# A search for bulk modulus among crystals that contain barium

Here we search 13 crystals that contain barium for a bulk modulus of 81.22 GPa, to within 6.00 GPa. Each candidate is calculated in turn with PBEsol, using VASP. Each candidate's formation energy is available from earlier work, summarised here:

<table>
<tr><th>candidate</th><th>structure</th><th>formation energy (eV/atom)</th></tr>
<tr><td>Ba2LaTaO6</td><td>Fm-3m</td><td>-3.1781</td></tr>
<tr><td>BaCaLi2Bi2</td><td>P-3m1</td><td>-0.8741</td></tr>
<tr><td>BaSrCl4</td><td>P4/mmm</td><td>-2.5728</td></tr>
<tr><td>BaHF</td><td>half-Heusler</td><td>-2.1740</td></tr>
<tr><td>BaPbH6</td><td>R-3m</td><td>0.1350</td></tr>
<tr><td>BaMg2P2</td><td>P-3m1</td><td>-0.9572</td></tr>
<tr><td>Ba2TiSnO6</td><td>P4mm</td><td>-2.7712</td></tr>
<tr><td>Ba2SrSO6</td><td>Fm-3m</td><td>-2.3289</td></tr>
<tr><td>BaZrO3</td><td>I4/mcm</td><td>-3.4259</td></tr>
<tr><td>BaSrBi</td><td>Imm2</td><td>-0.7982</td></tr>
<tr><td>Ba2TiNbO6</td><td>P4/mmm</td><td>-3.1144</td></tr>
<tr><td>BaHf2SnO6</td><td>P4/mmm</td><td>-3.0065</td></tr>
<tr><td>Ba2NCl</td><td>R-3m</td><td>-1.4440</td></tr>
</table>

The choice is guided by a trend seen earlier for crystals that contain barium: those with a higher formation energy tend to have a lower bulk modulus.

The search opens with BaHF, and the result is 45.60 GPa. Below target. Next is Ba2TiSnO6, chosen for its lower formation energy (-2.7712 eV/atom), and it gives 145.14 GPa. The last two results, taken on a straight line, suggest a formation energy of roughly -2.3877 eV/atom. Nearest to that among the rest is Ba2SrSO6 (-2.3289 eV/atom), giving 126.26 GPa. The search ends without a match. Based on the results so far and the rule guiding the search, the wanted crystal should have a formation energy between -2.3289 eV/atom and -2.1740 eV/atom, but none of the untried candidates falls in that range. The closest result was BaHF's, at 45.60 GPa. This took three runs in total.